The aim here is to find the biaxial strain in the (0001) plane at which the volume per atom of Si3Sn2C (P3m1) reaches 22.007 Å³, to within 0.080 Å³. This was done with calculations using r2SCAN in VASP. The calculations were limited to the settings 0, +1.5, +3 and +4.5 %. Any answer therefore refers to one of these values rather than to a point in between.

A first run was made at 0 %, and the result is 20.934 Å³.

It is known that stretching a crystal usually gives it more volume. As the result up to this point was too low, this pointed towards +3 %, which gave 21.974 Å³.

The result at +3 %, 21.974 Å³, meets the target of 22.007 Å³, and the search was complete after two runs.